**Screening crystals that contain bismuth for a particular elastic constant C11**

The task is to find, among 10 crystals that contain bismuth, one whose elastic constant C11 equals 97 GPa to within 10 GPa. Candidates are calculated one after another with PBEsol, using VASP. Previous calculations have established the volume per atom of all the candidates, which are summarised in the table below.

| candidate | structure | volume per atom (Å³) |
|---|---|---|
| CsBiS2 | R-3m | 29.668 |
| GaInBiAs | P-4m2 | 29.836 |
| Al4Bi2SbAs | P-42m | 28.800 |
| PdBi | NiAs type | 22.098 |
| Al2BiAs | P-4m2 | 27.101 |
| B6Bi | R-3m | 10.630 |
| GdNiBi | half-Heusler | 22.128 |
| K3Bi | Fm-3m | 39.088 |
| Rb2NbBiO6 | Fm-3m | 13.953 |
| YNiBi | half-Heusler | 21.741 |

For crystals that contain bismuth, earlier work suggests a general tendency: where the volume per atom is larger, the elastic constant C11 is mostly lower. The search makes use of this. The first candidate is Rb2NbBiO6, whose elastic constant C11 comes out as 316 GPa. Since the value is too high, the next candidate should have a larger volume per atom. GaInBiAs, with 29.836 Å³, gives 77 GPa. The target should lie near a volume per atom of 28.507 Å³, by a straight line through the last two results. Al4Bi2SbAs has 28.800 Å³, the nearest value left. The calculation gives 77 GPa. The result falls short of the target, and the search turns to a smaller volume per atom. The choice is Al2BiAs, at 27.101 Å³, which yields 102 GPa. This crystal is therefore the one sought, and the search ends here.